# The biaxial strain in the (010) plane required for a chosen minimum direct gap in MgSiO3 (C2/c)

The minimum direct gap of MgSiO3 (C2/c) depends on the biaxial strain in the (010) plane. We seek the setting that gives 4.705 eV, within 0.004 eV, using calculations with PBE in VASP. The search is restricted to the settings at which runs can be performed, namely -1, -0.5, 0, +0.5 and +1 %.

A first calculation at 0 % gives a value of 4.686 eV. The value falls short of the target, but one run does not tell us which way to proceed. We therefore try +0.5 %, which gives 4.665 eV. A linear estimate from the last two results places the target near −0.45 %. We therefore run at −0.5 %, the nearest setting available, and obtain 4.706 eV. This agrees with the target within the tolerance, and the search concludes.